### Finding the biaxial strain in the (001) plane that gives GaN (zinc blende) the wanted volume per atom

The aim is to locate the biaxial strain in the (001) plane for which GaN (zinc blende) has a volume per atom of 11.76 Å³, accurate to 0.01 Å³, and MACE calculations at the MACE-MPA-0 level serve this purpose. Because runs can be performed only at -0.75, 0, +0.75 and +1.5 %, the discussion that follows is confined to these settings.

The opening run is made at 0 % and returns 11.68 Å³. The result so far was too low, and since stretching a crystal usually gives it more volume, the next run used +0.75 %, which gave 11.76 Å³. The result is therefore close enough to the target, and the search concluded after two runs.